In this example we ask at which strain along [001] under uniaxial stress the maximum zone-centre phonon frequency without LO shift of LaC2 (I4/mmm) reaches 1636.4 cm⁻¹, within 2.0 cm⁻¹. We answer the question with calculations using PBEsol in GPAW 26.7.0. The available settings are limited to -0.8, 0, +0.8 and +1.6 %, and the answer must be sought among these.

We begin at 0 % and obtain 1657.2 cm⁻¹.

The value is above the target, but one run alone does not show which way to move. A second run at +0.8 % yields 1647.0 cm⁻¹.

Assuming a straight line through the two most recent points, we expect the target at about +1.63 %. The run at +1.6 %, the nearest available setting, gives 1637.6 cm⁻¹.

This is within the tolerance of the target, so the search ends here after three runs.

For reference, every run from the preceding steps is collected in the following table, in the order of execution.

```json
[
  {"strain (%)": 0, "max. phonon at Γ, no LO shift (cm⁻¹)": 1657.2},
  {"strain (%)": 0.8, "max. phonon at Γ, no LO shift (cm⁻¹)": 1647.0},
  {"strain (%)": 1.6, "max. phonon at Γ, no LO shift (cm⁻¹)": 1637.6}
]
```